Adjusting pressure to obtain a given lattice parameter a for LaNbSe4 (P-4m2)

For LaNbSe4 (P-4m2), we seek the pressure that brings the lattice parameter a to 4.574 Å, allowing a deviation of 0.004 Å. The values come from VASP calculations with PBEsol. Calculations are available at 0, 1.5, 3 and 4.5 GPa and at no other settings.

At 0 GPa, the starting point, the result is 4.603 Å.

It is known that pressure usually shortens the lattice parameters. Given a value that is too high, the search turns to 1.5 GPa, where the result is 4.576 Å.

The target of 4.574 Å is thereby met within the tolerance, after two runs in all.